**Biaxial strain in the (0001) plane as a handle on the volume per atom of PtSe2 (CdI2 type)**

For PtSe2 (CdI2 type), we want the biaxial strain in the (0001) plane that gives a volume per atom of 18.95 Å³ within 0.02 Å³. Calculations with LDA in Quantum ESPRESSO settle this. The set of possible settings is limited to -3, -2, -1 and 0 %.

At 0 %, the first result is 19.17 Å³. The current result is too high. We know that stretching a crystal usually gives it more volume, so we move to -1 %, and the value there is 19.05 Å³. A straight line through the two latest results hits the target at about -1.8 %. The closest setting is -2 %, with a result of 18.95 Å³. This result is close enough to 18.95 Å³, so we stop here.